**Matching a wanted band gap within crystals that contain magnesium**

Which of 11 crystals that contain magnesium has a band gap of 1.590 eV, within 0.070 eV? I worked through them one at a time with mTASK calculations in VASP. Before these calculations, the geometries had already been relaxed with HSE06.

For each candidate I already had the mean atomic mass, shown in this table.

| candidate | mean atomic mass (u) |
|---|---|
| MgGeAsP (I2_12_12_1) | 50.71 |
| Ca3Mg5C16 (Fmmm) | 18.08 |
| MgSnAsP (I2_12_12_1) | 62.23 |
| Ca7MgC16 (Fmmm) | 20.71 |
| MgMnW2O8 (P2) | 47.91 |
| MgSiAs2 (I-42d) | 50.56 |
| MgGeSbAs (I2_12_12_1) | 73.40 |
| MgSnBiP (I2_12_12_1) | 95.74 |
| Mg2PN3 (Cmc2_1) | 20.27 |
| MgSnAs2 (I-42d) | 73.21 |
| MgSnSbP (I2_12_12_1) | 73.94 |

Among crystals that contain magnesium, a higher mean atomic mass has mostly gone with a smaller band gap in earlier results. I relied on that when picking candidates.

1. The first run, on Mg2PN3, gives 5.925 eV.
2. Since the value is too high, the next choice is MgSnBiP, whose mean atomic mass is higher at 95.74 u. The result is 1.085 eV.
3. To bring the value up, MgGeSbAs is chosen for its lower mean atomic mass (73.40 u). Result: 1.544 eV.

This is the one, and the search ends here.